Target: a surface energy of 0.69 J/m², within 0.02 J/m², among 9 films that contain strontium. Candidates are run one by one with PET-OMAD-S in UPET. The mean nearest-neighbour distance of each candidate, known from earlier calculations:

```
candidate,crystal structure,film,mean nearest-neighbour distance (Å)
SrSi(001),Cmcm,16.2 Å,2.8043
BaSrCa8(110),P4/m,6.2 Å,3.7554
SrLiSb(010),Pnma,4.7 Å,2.8894
SrCaTi2O6(100),I-42m,8.1 Å,1.9789
SrPtAs(11-20),P6_3/mmc,6.3 Å,2.6581
SrB2C2(101),I4/mcm,8.9 Å,1.7306
SrSnP(100),P4/nmm,6.5 Å,2.6150
SrGa4(100),I4/mmm,8.8 Å,2.7231
Sr2Si(110),Pnma,8.6 Å,3.0794
```

Guide for films that contain strontium, from earlier results: a larger mean nearest-neighbour distance mostly comes with a lower surface energy.

1. The search starts with BaSrCa8(110), which gives 0.49 J/m².
2. Below the target. A smaller mean nearest-neighbour distance is tried with Sr2Si(110) (3.0794 Å), which gives 0.55 J/m².
3. To bring the value up, SrSi(001) follows, whose mean nearest-neighbour distance of 2.8043 Å is smaller. Result: 0.68 J/m².

This is the crystal the search was for, and no further candidate is checked.